# Finding the biaxial strain in the (0001) plane that gives SiC4 (R3m) a chosen band gap

At which biaxial strain in the (0001) plane does the band gap of SiC4 (R3m) reach 1.231 eV, within 0.040 eV? Calculations with r2SCAN in VASP answer this. Relaxation of the structures was done earlier, using PBE. The available settings are -2, -1, 0, +1 and +2 %, and no others can be run.

At 0 %, the first value is 1.037 eV.

The value lies below the target. Since the direction is not yet known, a second run follows at -2 %. It gives 0.549 eV.

A straight line through the last two runs reaches the target at about +0.8 %. The nearest available setting is +1 %, which gives 1.233 eV.

This is within the tolerance. The search is complete.